The question for Ge3Sb2Te3S3 (Cm) is this: at which biaxial strain in the (100) plane does its in-plane stress come to -1.010 GPa, within 0.090 GPa? Calculations with r2SCAN in VASP 6.6.1 will tell us. The calculations, however, can be carried out only at -1.5, -0.75, +0.75 and +1.5 %, so any answer has to come from among these settings.

Our first run is made at +1.5 % and returns 0.857 GPa.

To correct a value that is too high, we use the fact that more stretching needs more tensile stress. It points to -0.75 % as the next setting, for which we find -0.482 GPa.

A straight line through the last two runs reaches the target at about -1.64 %. The nearest available setting is -1.5 %, which gives -1.033 GPa.

This meets the target of -1.010 GPa within the tolerance, which brings the search to an end.